### Selection among crystals of space group R3m by longitudinal speed of sound

This memo records a search among 9 crystals of space group R3m for a longitudinal speed of sound of 7.500 km/s within 0.200 km/s, calculating one candidate at a time with r2SCAN in the unnamed code.

For each candidate, volume per atom is already available from earlier calculations:

<table>
<tr><th>candidate</th><th>volume per atom (Å³)</th></tr>
<tr><td>Be3CdSeS3</td><td>17.477</td></tr>
<tr><td>Si3Ge</td><td>20.727</td></tr>
<tr><td>MgGaInS4</td><td>21.606</td></tr>
<tr><td>ZnAlPSe</td><td>21.483</td></tr>
<tr><td>MgGa2O4</td><td>10.239</td></tr>
<tr><td>Cu3AgSO</td><td>16.471</td></tr>
<tr><td>ZrVWC2</td><td>12.230</td></tr>
<tr><td>In3BAs2P2</td><td>23.503</td></tr>
<tr><td>HgZnTe2</td><td>31.910</td></tr>
</table>

Within crystals of space group R3m, earlier results link a larger volume per atom to a lower longitudinal speed of sound in most cases. The selection relies on this.

1. First run: Be3CdSeS3, giving 5.992 km/s.
2. The result is below the target, so the next candidate has a smaller volume per atom: ZrVWC2, at 12.230 Å³. It gives 6.728 km/s.
3. Since the value falls short of the target, MgGa2O4 is chosen next for its smaller volume per atom of 10.239 Å³. Result: 7.618 km/s.

This crystal meets the target of 7.500 km/s within tolerance. The search ends after three runs.